On the effective electron mass of crystals that contain arsenic and the search for a target value

We search 13 crystals that contain arsenic for an effective electron mass of 0.12 mₑ, allowing a tolerance of 0.03 mₑ. Each candidate is treated individually with the unnamed code at the r2SCAN level.

Earlier calculations provide the band gap for every candidate, as summarised in the following table.

| candidate | structure | band gap (eV) |
|---|---|---|
| KAsF6 | R-3 | 6.54 |
| AlGa5Sb2As4 | P1 | 0.71 |
| ZnCdSi2As4 | I-4 | 1.30 |
| Cd2SiGeAs3P | P1 | 0.87 |
| ScAsO4 | I-4 | 5.44 |
| AlIn4As5 | R3m | 0.42 |
| AlGa2In3As6 | P31m | 0.45 |
| CaGaAsO | P6_3mc | 2.09 |
| Al7As6P | R3 | 1.82 |
| Al2In2BiAs3 | Pm | 0.31 |
| Al5GaAs3P3 | P3m1 | 1.69 |
| Y4AlGaAs6 | P3m1 | 0.79 |
| RbAsF6 | R-3 | 6.65 |

Among crystals that contain arsenic, previous calculations indicate that a larger band gap generally accompanies a larger effective electron mass, and the selection is made accordingly. Calculation of the effective electron mass of CaGaAsO, the first candidate, gives 0.29 mₑ. The value lies above the target. The next candidate, Cd2SiGeAs3P, has a smaller band gap of 0.87 eV and gives 0.07 mₑ. A straight line through the last two results places the target at a band gap of about 1.15 eV. Among the remaining candidates, ZnCdSi2As4 (1.30 eV) comes closest and gives 0.10 mₑ. With this result, the desired crystal has been found after three runs in total.